For MgO (rock salt), the thickness of a film with (110) faces is to be found at which the mean nearest-neighbour distance comes to 2.0660 Å, with a tolerance of 0.0030 Å. The runs are done with PBE in Quantum ESPRESSO 7.5. Runs may be carried out at 6, 9, 12 and 15 Å, and at no other settings.

A first run at 6 Å gives 2.0109 Å.

Too low a value was returned by the first run, made at an extreme setting. This left settings on a single side, of which 9 Å was taken next. It gave 2.0477 Å.

The value moved toward the target without reaching it. Going further, to 12 Å, gives 2.0669 Å.

The result lies close enough to the target, and no further runs are needed. In total, three runs were made.